This section determines the thickness of a film with (110) faces at which the ionisation energy of GaAs (zinc blende) equals 5.235 eV to within 0.004 eV, using rSCAN calculations in GPAW 26.7.0. Prior to these calculations, all structures were relaxed with PBE. The available runs are restricted to 4.1, 10.2, 16.3 and 22.4 Å, and no intermediate settings can be computed.

The initial run is made at 10.2 Å and yields 5.259 eV.
As the result is too high and its dependence on the setting is not yet known, a second run follows at 4.1 Å, which yields 5.570 eV.
The last step was in the wrong direction. A run on the other side, at 16.3 Å, yields 5.233 eV.
Since this is within the tolerance, the search terminates here, having required three runs.